Calculations with PBE in VASP locate the pressure that brings the lattice parameter c of BaCaZr2O6 (P4/mmm) to 8.214 Å, within 0.020 Å. Results are available solely for 0, 3, 6 and 12 GPa.

The first run, at 0 GPa, gives 8.370 Å. With the current value too high, the search moves to 3 GPa, because pressure usually shortens the lattice parameters. This setting gives 8.317 Å. A straight line through the last two runs reaches the target at about 8.8 GPa, and the nearest available setting, 6 GPa, gives 8.267 Å. A linear estimate places the target at about 9.2 GPa. The run at the nearest setting, 12 GPa, yields 8.180 Å. Between the neighbouring settings 6 GPa and 12 GPa, the result passes 8.214 Å, but neither setting comes within the tolerance. 12 GPa comes closest, with 8.180 Å. A linear estimate puts the target at about 9.7 GPa.